## Dependence of the band gap of MgPbO2 (single layer) on biaxial strain in its plane

This section determines the biaxial strain in its plane at which the band gap of MgPbO2 (single layer) reaches 3.04 eV, within 0.02 eV, using HSE06@PBE calculations in GPAW. The crystal structures were relaxed beforehand with PBEsol. Runs can be carried out at 0, +1, +2 and +4 %, and at no other setting.

A first calculation at +4 % yields 2.73 eV. The value from the first run, made at the end of the available range, is too low. The search accordingly moves to the settings that remain on one side, beginning with +2 %, which gives 2.93 eV. A linear estimate from the last two results places the target near +0.9 %. The closest setting available, +1 %, yields 3.03 eV. The target of 3.04 eV is thereby met within the tolerance, and the search ends after three runs.